The task is to find the biaxial strain in the (001) plane at which FeCoNi (Amm2) has a maximum atomic spin moment of 2.489 μB. A result within 0.010 μB counts. We use PBEsol in GPAW 26.7.0. The answer must come from the settings we can actually run. Those are -3, -1.5, 0, +1.5 and +3 %, and only those.

We start at -1.5 %. The result is 2.314 μB. We are too low, and one point says nothing about the slope. Next we run at +1.5 %, and get 2.434 μB. Fit a straight line to the last two points. The target falls at roughly +2.9 %. So we run at +3 %, the nearest setting. We get 2.490 μB. The result lies within the tolerance. The search is over after three runs.